For Ni3Ge (Cu3Au type), the pressure is varied until the minimum optical phonon frequency is 193 cm⁻¹ within 1 cm⁻¹. Each run is a PBEsol calculation in VASP 6.6.1. The settings open to us are limited to 0, 4, 8 and 12 GPa.

A first calculation at 0 GPa yields 172 cm⁻¹. Since the first run was at the end of the range and already came out too low, the search can move in one direction only. 8 GPa gives 187 cm⁻¹.

A linear estimate from the last two runs points to about 11.2 GPa. The closest available setting, 12 GPa, gives 193 cm⁻¹. This is within the tolerance, so the search ends.